Searching crystals that contain nickel for a target volume per atom

Calculations with EAM in LAMMPS 22 Jul 2025 are run on one candidate at a time to find which of 14 crystals that contain nickel has a volume per atom of 14.129 Å³, within 0.100 Å³. Each candidate's mean atomic mass was already known, and these values are collected below.

| candidate | mean atomic mass (u) |
|---|---|
| Fe2CoNi3Pd2 (C2/m) | 69.94 |
| Co3Ni4Pd8Pt (R3m) | 91.13 |
| CoNi6Pd (R-3m) | 64.69 |
| Fe6Co5Ni (Cmmm) | 57.37 |
| Fe3Ni8Pt (C2/m) | 69.35 |
| FeNiAu2 (P4/mmm) | 127.12 |
| NiPt2W (P4/mmm) | 158.17 |
| FeCoNi4Pt6 (I4/mmm) | 126.67 |
| Fe5Co3Ni2 (Cmmm) | 57.34 |
| Fe4CoNi2Cu (P4/mmm) | 57.91 |
| Fe2CoNi2Pd2Pt (Pmmm) | 86.99 |
| CoNi2Cu2 (R3m) | 60.68 |
| FeNi2Pt (R-3m) | 92.08 |
| Ni7Pd (C2/m) | 64.66 |

In earlier results for crystals that contain nickel, a larger volume per atom mostly appears together with a higher mean atomic mass, and the search used this relation to decide which candidates to calculate.

The search starts with FeCoNi4Pt6, whose volume per atom comes out at 12.686 Å³. That result is too low, so the next candidate is a crystal with a higher mean atomic mass: NiPt2W, whose mean atomic mass is 158.17 u. It gives 14.495 Å³. Being above the target, this calls for a lower mean atomic mass. The next candidate is therefore FeNiAu2, whose mean atomic mass of 127.12 u leads to 14.121 Å³. That result matches the target of 14.129 Å³, so this crystal is the one that was sought.